Question: which of the 10 crystals of space group Cmcm has a phonon-limited resistivity at 300 K of 21.5 μΩ cm, within 0.9 μΩ cm? The phonon-limited resistivity at 300 K is calculated with PBEsol in the unnamed code, one candidate at a time.

The Drude plasma energy of each candidate is known from earlier calculations:

```
candidate,Drude plasma energy (eV)
YSi,3.72
NbP,4.56
Ni2W,3.35
TiGe,2.73
ScGe,3.91
VB,4.17
CaGe,3.24
CaSn,3.08
CaSi,3.03
ZrSi,3.64
```

Trend for crystals of space group Cmcm from earlier results: higher Drude plasma energy, mostly lower phonon-limited resistivity at 300 K. The candidates are chosen accordingly. Starting with CaSi, the phonon-limited resistivity at 300 K comes out as 32.3 μΩ cm. Since the last result is too high, the next candidate has a higher Drude plasma energy: YSi, at 3.72 eV, giving 23.2 μΩ cm. Estimate (straight line, last two results): Drude plasma energy of 3.85 eV. Remaining candidate closest to it: ScGe, 3.91 eV. Result: 20.0 μΩ cm. No crystal found. The Drude plasma energy sought lies between 3.72 eV and 3.91 eV, as follows from the results so far and the rule guiding the search. None of the remaining untried candidates has a Drude plasma energy there. Closest value: 20.0 μΩ cm, for ScGe.